Here the search runs over crystals, not settings: 10 crystals of space group Cm, each calculated in turn with PBE+D3 in SIESTA, until one has an effective electron mass of 0.173 mₑ within 0.004 mₑ. Before these calculations, the structures had been relaxed with a different method, PBE+D3(BJ).

Earlier calculations give the band gap of each candidate:

| candidate | band gap (eV) |
|---|---|
| GaIn5Se6 | 0.4 |
| Ga5In3Se8 | 0.6 |
| Ge2AsP | 0.3 |
| Ga5InSe4S2 | 0.9 |
| GaIn3Se4 | 0.4 |
| Ga3InSe4 | 0.6 |
| MgSn3O4 | 1.1 |
| GaIn3S4 | 0.9 |
| Ga6SeS5 | 1.4 |
| Ga3In3Se4S2 | 0.7 |

Earlier results show a rule for crystals of space group Cm: if the band gap is larger, the effective electron mass is mostly larger too. The choice follows this rule.

1. The first candidate is Ga3InSe4, with an effective electron mass of 0.096 mₑ.
2. That is too low, so the next crystal should have a larger band gap: Ga5InSe4S2, with 0.9 eV. It gives 0.129 mₑ.
3. From the last two results, a linear estimate gives a band gap of about 1.3 eV. We take Ga6SeS5, the nearest remaining crystal at 1.4 eV, and get 0.173 mₑ.

That is close enough to the target of 0.173 mₑ, so this crystal is the answer.